This search looks for the biaxial strain in the (110) plane that gives La2NiO4 (I4/mmm) an in-plane stress of 5.3 GPa, to within 0.6 GPa. Each run is a PBEsol calculation in VASP. Calculations are available only at -2.4, -1.2, +1.2 and +2.4 %.

A first calculation at −2.4 % yields −6.0 GPa. The result so far was too low. Since more stretching needs more tensile stress, the next run used −1.2 %. It gave −2.9 GPa.

By a linear estimate, the target lies at about +2.0 %. The run is made at +2.4 %, the nearest possible setting. It yields 5.2 GPa. The value is within the tolerance of the target, so the search stopped.